The mean nearest-neighbour distance of CaAlCuSb2 (P3m1) is to be brought to 2.7504 Å (tolerance 0.0010 Å) by varying the biaxial strain in the (0001) plane. Each run uses SevenNet-0 in SevenNet 0.13.0. Runs can be set up at -0.75, 0, +0.75 and +1.5 %. Intermediate settings are not possible.

First run at 0 %: 2.7314 Å. The value is too low. Stretching a crystal usually moves its atoms apart, so the search moves to +0.75 %, which gives 2.7416 Å. A straight line through the last two runs reaches the target at about +1.40 %. Nearest available setting +1.5 %: 2.7506 Å. The target was 2.7504 Å, and this result is within tolerance. Done.